We searched for the pressure at which the volume per atom of AlInO3 (C2/m) equals 11.74 Å³ to within 0.02 Å³. All runs used PBE as implemented in VASP. The calculations are limited to 0, 2, 4 and 6 GPa.

At 0 GPa, the first calculation gave 12.21 Å³. So far the result is too high. It is known that pressure lowers the volume per atom. The search therefore moves to 4 GPa. There the value is 11.89 Å³.

From the last two runs, a linear estimate puts the target at about 5.9 GPa. The run at the nearest setting, 6 GPa, yielded 11.74 Å³. This meets the tolerance. In total, the search required three runs.